# Search among crystals that contain lead for a set minimum direct gap

Which of 12 crystals that contain lead has a minimum direct gap of 2.693 eV, to within 0.100 eV? Each candidate is calculated in turn with LDA in Quantum ESPRESSO. Before these calculations, the structures had been relaxed using PBEsol.

Known values of mean atomic mass for the candidates are as follows.

| candidate | structure | mean atomic mass (u) |
|---|---|---|
| MgPbSe2 | R-3m | 97.4 |
| ZrAl2PbO6 | P4/mmm | 44.8 |
| HfSnPb3O7 | I4mm | 85.9 |
| ZrTiPb2O6 | Amm2 | 64.9 |
| ZrSnPb2O6 | I4/m | 72.0 |
| Li2Ta2PbO7 | I4/mmm | 57.9 |
| SrZr2PbO6 | Pmm2 | 57.3 |
| Sr3Hf2PbO9 | P-3m1 | 64.7 |
| Pb2TeS | R-3m | 143.5 |
| SiPb6O8 | P6_3mc | 93.3 |
| Pb5Te4S | C2/m | 157.8 |
| ZnPb5SeS5 | P2 | 111.7 |

The choice is guided by earlier results for crystals that contain lead: in these, the minimum direct gap is mostly smaller where the mean atomic mass is higher.

SrZr2PbO6 is tried first and gives 3.368 eV.

The value is above the target. The next candidate has a higher mean atomic mass: HfSnPb3O7, at 85.9 u, which gives 2.061 eV.

A straight line through the last two results puts the target at a mean atomic mass of about 72.1 u. Of the candidates left, ZrSnPb2O6 comes nearest (72.0 u), and it gives 2.359 eV.

The last two results, joined by a straight line, reach the target at a mean atomic mass of approximately 56.4 u. The next candidate is therefore Li2Ta2PbO7 (57.9 u), giving 2.750 eV.

That matches the target of 2.693 eV, and the search stops after four runs.